## Matching a required mean nearest-neighbour distance within a set of crystals that contain titanium

We are looking for a mean nearest-neighbour distance of 2.15 Å, within 0.01 Å, among 9 crystals that contain titanium. The mean nearest-neighbour distance is calculated for one crystal at a time, with MACE-MPA-0 in MACE 0.3.16.

The table below gives the mean atomic mass of each candidate, which is known beforehand.

| candidate | structure | mean atomic mass (u) |
|---|---|---|
| HfTiC | R3m | 79 |
| BaTiAl2O6 | R32 | 34 |
| RbNaTiO3 | C2/c | 34 |
| TiCrSiN | R3m | 35 |
| TiNbWC3 | P3m1 | 60 |
| TiGe3N4O2 | P1 | 35 |
| SrTiSnPbO6 | P4/nmm | 56 |
| TiGeO4 | P-42_1m | 31 |
| Ti2NiPtSi2 | Pmc2_1 | 68 |

To choose the next candidate, we use a trend from earlier results for crystals that contain titanium: where the mean atomic mass is higher, the mean nearest-neighbour distance is mostly larger too.

As a first try we take Ti2NiPtSi2. The calculated mean nearest-neighbour distance is 2.44 Å. Too high a result points to a lower mean atomic mass, and TiCrSiN, at 35 u, is calculated next, yielding 2.15 Å. This crystal meets the target, and we have found it after two runs.